Screening crystals that contain mercury by band gap

Using VASP 6.6.1 with SCAN, candidates from 11 crystals that contain mercury are calculated one by one until the band gap matches 1.97 eV within 0.08 eV. Before these calculations, the structures had been relaxed with another method, r2SCAN.

Below, the known mean atomic mass of each candidate is listed:

| candidate | mean atomic mass (u) |
|---|---|
| HgSe (wurtzite) | 140 |
| HgPtTeSe (P4/mmm) | 151 |
| Hg3TeS2 (P3m1) | 132 |
| In2HgS4 (I-4) | 80 |
| GaAgHg2Te4 (I-42m) | 136 |
| Ga2HgS4 (I-4) | 67 |
| Zn5HgSe2S4 (Cm) | 68 |
| Al2HgS4 (I-4) | 55 |
| Hg2SnF6 (P-62m) | 70 |
| Zn2HgS3 (P3m1) | 71 |
| HgSiH2O4 (Pmc2_1) | 37 |

The choice is guided by earlier results for crystals that contain mercury, where a smaller band gap is mostly found together with a higher mean atomic mass.

First, Al2HgS4 is calculated, giving 2.40 eV. The result is too high, so the search moves to a higher mean atomic mass. For Zn2HgS3, with 71 u, the value is 0.64 eV. A straight line through the last two results puts the target at a mean atomic mass of about 59 u. Among the candidates left, Ga2HgS4 comes nearest (67 u), and it gives 1.95 eV. The search among the candidates therefore ends with this crystal, whose result lies within the tolerance.